Mean nearest-neighbour distance of Ba2ScNbO6 (Amm2) as a function of biaxial strain in the (010) plane

The biaxial strain in the (010) plane at which the mean nearest-neighbour distance of Ba2ScNbO6 (Amm2) equals 2.151 Å, to within 0.002 Å, is found by calculations in UPET with PET-OMat-S. The set of settings for which results can be obtained is limited to -4.5, -3, -1.5 and 0 %.

First run: 0 %, result 2.164 Å.

The current result is too high. It is known that stretching a crystal usually moves its atoms apart. The search therefore moves to −1.5 %, which yields 2.158 Å.

A straight line through the last two runs reaches the target at about −3.2 %. The nearest available setting is −3 %, which gives 2.150 Å.

The deviation from the target 2.151 Å is within the tolerance. The search ends here.

The complete sequence of runs is given in the following table.

| strain (%) | mean nearest-neighbour distance (Å) |
|---|---|
| 0 | 2.164 |
| −1.5 | 2.158 |
| −3 | 2.150 |